The mean nearest-neighbour distance of Na2GeO3 (Cmc2_1) should come to 1.931 Å, within 0.001 Å. Calculations in VASP with PBEsol show at which biaxial strain in the (001) plane this happens. Runs are possible only at 0, +0.75, +1.5 and +2.25 %.

A run at +2.25 % opens the search with 1.958 Å. Because stretching a crystal usually moves its atoms apart, a value that is too high calls for a step toward +1.5 %. That run yields 1.949 Å. A straight line through the last two results puts the target at roughly 0.00 %. At 0 %, the nearest setting available, the value is 1.931 Å. With this result inside the tolerance, the search ends. It takes three runs in all.